# Searching crystals of space group Cm that contain sulfur for a target mean nearest-neighbour distance

Which of these 12 crystals of space group Cm that contain sulfur has a mean nearest-neighbour distance of 2.40 Å, within 0.01 Å? We calculate the mean nearest-neighbour distance one candidate at a time with PET-MAD-S 1.6 in UPET 0.3.1.

For guidance we have the mean atomic mass of all candidates, as follows:

```
candidate       mean atomic mass (u)
Cd6SeS5                        76.14
Mg2Zn3Te4S                     78.72
Al3GaS6                        34.30
Zn4Se3S                        66.31
Mg3Zn6Cd3Se4S8                 57.28
Ag3Te2C3SN3                    57.41
Na2Bi2TeS3                     85.97
BaAg2GeSe3S                    86.83
Mg4Se3S                        45.77
ZnHgTeS                       106.41
Ge2TeS                         76.23
Mg5Cd3Se3S5                    53.50
```

We lean on earlier results for crystals of space group Cm that contain sulfur, in which a higher mean atomic mass mostly goes together with a larger mean nearest-neighbour distance.

1. The first candidate is Mg2Zn3Te4S, and it gives 2.56 Å.
2. To bring the value down to the target, we chose a crystal with a lower mean atomic mass, namely Zn4Se3S at 66.31 u. The result is 2.40 Å.

So this is the crystal we were looking for, and the search ends after two runs.